Finding the biaxial strain in the (001) plane at which Ga2AsP (P-4m2) attains a chosen mean nearest-neighbour distance

I sought the biaxial strain in the (001) plane at which the mean nearest-neighbour distance of Ga2AsP (P-4m2) reaches 2.4253 Å within 0.0007 Å, using PBE calculations in VASP. Calculations can be carried out only at the following settings: -0.5, 0, +0.5 and +1 %.

The first run, at -0.5 %, gave 2.4158 Å.

Given that stretching a crystal usually moves its atoms apart, and that the value so far was too low, the appropriate next setting was +0.5 %. At this setting I found 2.4256 Å. This is close enough to 2.4253 Å to fall within the tolerance, so no further runs were needed.